### Co (fcc): setting the density of states near the Fermi level by thickness of a film with (001) faces

The goal is the thickness of a film with (001) faces at which Co (fcc) has a density of states near the Fermi level of 1.163 states/eV per atom, to within 0.010 states/eV per atom. Runs use WC in FLEUR MaX-R8.1. Before these calculations, all structures had been relaxed with PBEsol. The calculations can be run at 5.2, 6.9, 8.7 and 10.4 Å and at no other settings.

A first run at 6.9 Å yields 1.207 states/eV per atom. The value is too high. With a single point the direction is unclear, so we try 10.4 Å, which gives 1.125 states/eV per atom. The runs at 6.9 Å and 10.4 Å lie on either side of the target. A run at 8.7 Å in between gives 1.160 states/eV per atom. With this result inside the tolerance, the search is complete.